## Screening crystals of space group I-4 that contain nitrogen for a wanted band gap

Which of these 12 crystals of space group I-4 that contain nitrogen has a band gap of 2.1 eV, to within 0.1 eV? We work through them one at a time with PBEsol in VASP 6.6.1.

For each candidate, the volume per atom is known from earlier calculations and is given in the following table.

| candidate | volume per atom (Å³) |
|---|---|
| GaInB2N4 | 8.9 |
| Ga4InN5 | 12.1 |
| HfGe5N8 | 11.9 |
| Si5CN8 | 8.9 |
| ZnSi2GeN4 | 11.2 |
| HfC5N8 | 8.9 |
| HfSn5N8 | 15.0 |
| GaInSb2N4 | 15.7 |
| AlNO4 | 10.9 |
| Si5PbN8 | 10.7 |
| HfSi5N8 | 10.5 |
| Li3AgH8N4 | 8.2 |

Among crystals of space group I-4 that contain nitrogen, a larger volume per atom mostly goes with a smaller band gap, according to earlier results. This tells us where to look first.

The first candidate is HfSn5N8. Its band gap comes out as 0.4 eV. Below target, so we go to Ga4InN5, whose volume per atom is smaller at 12.1 Å³. Result: 1.2 eV. Too low. The next candidate is Si5PbN8, with a smaller volume per atom of 10.7 Å³, and it gives 2.1 eV. That is within the tolerance, so this is the crystal we were looking for.